The question is at which thickness of a hydrogen-capped film with (110) faces the electron affinity of SiGe (zinc blende) reaches 3.34 eV, within 0.03 eV. Calculations with r2SCAN in GPAW 26.7.0 answer it. The set of accessible settings is limited to 3.9, 5.9, 7.9 and 9.8 Å.

The search starts at 3.9 Å. The result is 2.71 eV.
Step one took the extreme setting. The value came out too low. This leaves settings on a single side. 5.9 Å is chosen next. The result is 3.07 eV.
The target is still ahead in the same direction. The run at 7.9 Å gives 3.23 eV.
The last step went the right way but not far enough. The next run is at 9.8 Å, further on. It gives 3.33 eV.
The tolerance is met. The search concludes with four runs in total.